Which share of K replaced by Na gives K (bcc) a volume per atom of 37.259 Å³, within 2.000 Å³? This is found by calculation, with PET-OMAD-S in UPET. The choice is restricted to 0, 25, 50, 75 and 100 %.

The search begins at 50 %, which gives 52.402 Å³.
The value is above the target. With only one run the direction is unclear, so 100 % is tried next, giving 36.242 Å³.
That meets the target of 37.259 Å³ within the tolerance, so no further runs are needed.
Interpolated between runs, the value would be exactly 37.259 Å³ at about 96.9 %.